**Finding a target volume per atom among crystals that contain hafnium**

Among 13 crystals that contain hafnium, the task is to find one with a volume per atom of 24.448 Å³, within 0.600 Å³. Candidates were run with PBE+rVV10L in VASP, one by one. For each candidate the mean atomic mass is already known. It is listed here.

```
candidate,mean atomic mass (u)
HfC (rock salt),95
ZrHfSiGeO8 (I-4m2),42
HfSi5N8 (I-4),31
HfTiO4 (Pc),48
Hf2Au (I4/mmm),185
HfCoNiRu (F-43m),99
HfSnSe4 (P4/mmm),102
Ca2HfRuO6 (I4/m),46
HfSnO4 (P-4m2),60
ZrHf3C4 (Pm-3m),84
Hf2MoCN2 (P3m1),82
HfVSe4 (P4/mmm),91
HfSe2 (CdI2 type),112
```

Earlier data on crystals that contain hafnium point the way here. Those with a higher mean atomic mass mostly show a larger volume per atom.

1. First in line is HfSe2. Its volume per atom is 25.395 Å³.
2. The result lies above the target. We therefore moved to a lower mean atomic mass and tried HfSnSe4 (102 u), which gives 24.768 Å³.

That settles it. This crystal is the one looked for, after two runs in total.